**Searching molybdenum vacancies for a wanted defect formation energy**

Using PBE+D3(BJ) in GPAW 26.7.0, we calculate the defect formation energy of 8 molybdenum vacancies one by one until we find a defect formation energy of 4.7 eV within 0.1 eV.

Earlier calculations give the outward shift of the neighbours of each candidate, as listed in the table below.

| candidate | crystal structure | defect | mean outward shift of neighbours (Å) |
|---|---|---|---|
| Mo4SeS7 | Pm | Mo vacancy (site 1 of 4), cell of 23 atoms | −0.024 |
| TaWMo2Se8 | Pmm2 | Mo vacancy (site 2 of 2), cell of 23 atoms | −0.042 |
| W3MoS8 | P-6m2 | Mo vacancy, cell of 47 atoms | −0.016 |
| WMoS4 | P-6m2 | Mo vacancy, +3% biaxial strain in the (0001) plane, cell of 23 atoms | 0.031 |
| Mo2TeS3 | P3m1 | Mo vacancy (next to 3 S and 3 Te), cell of 23 atoms | −0.069 |
| WMo3Se2S6 | Cm | Mo vacancy (site 1 of 3), cell of 23 atoms | 0.002 |
| W2Mo2TeSe7 | P3m1 | Mo vacancy (next to 6 Se), cell of 35 atoms | −0.021 |
| Mo2Se3S | P3m1 | Mo vacancy (next to 3 S and 3 Se), cell of 23 atoms | −0.033 |

For molybdenum vacancies, earlier results suggest a simple rule: a larger outward shift of the neighbours usually means a higher defect formation energy. We let this rule steer the search.

We start with the Mo vacancy in Mo2Se3S and obtain 5.8 eV. That is too high, so the next candidate has a smaller outward shift of the neighbours: the Mo vacancy in Mo2TeS3, with −0.069 Å. It gives 4.0 eV. Fitting a straight line to the last two results points to an outward shift of the neighbours of about −0.055 Å. The nearest candidate left is the Mo vacancy in TaWMo2Se8 with −0.042 Å, and we find 5.3 eV. At this point the search has to stop. We were aiming for 4.7 eV, and the rule we followed, together with what the calculations gave, narrows the outward shift of the neighbours to between −0.069 Å and −0.042 Å. No untried candidate sits in that interval. Of all three runs, the one for the Mo vacancy in TaWMo2Se8 came nearest, at 5.3 eV.